Which thickness of a film with (010) faces gives Al2GaInSbAs3 (Cm) the ionisation energy we want?

Calculations with r2SCAN, run in VASP, are used here to find the thickness of a film with (010) faces that brings the ionisation energy of Al2GaInSbAs3 (Cm) to 5.306 eV within 0.006 eV. The search is confined to 4.2, 6.2, 8.3 and 10.4 Å, as these are the only settings at which runs can be made.

To begin with, a calculation at 4.2 Å yields 5.540 eV. With the first run at a limit of the range and its value too high, the remaining candidates all lie on one side. Trying 8.3 Å next gives 5.288 eV. Since 4.2 Å and 8.3 Å bracket the target, 6.2 Å, which lies between them, comes next. The result is 5.303 eV. With that, the target of 5.306 eV is met within the tolerance after three runs.